Pressure needed for the target minimum direct gap of Si2N2O (Cmc2_1)

We look for the pressure at which Si2N2O (Cmc2_1) has a minimum direct gap of 7.597 eV, within 0.080 eV. All runs use HSE06 in VASP. All calculations use structures relaxed with PBEsol. Only the settings 0, 5, 10 and 20 GPa are available for runs.

At 0 GPa, the first run gives 6.562 eV.

Since the first run, at an extreme setting, came out too low, settings on only one side are left. Next: 5 GPa, giving 6.958 eV.

A straight line through the last two results meets the target at about 13.1 GPa, so we run at the nearest available setting, 10 GPa, and get 7.399 eV.

Still short of the target after a step in the right direction. The next run, at 20 GPa, gives 7.816 eV.

No setting meets the target. 10 GPa and 20 GPa are neighbours and bracket 7.597 eV, yet both miss the tolerance. Closest: 10 GPa, at 7.399 eV. Linear interpolation places the target near 14.7 GPa.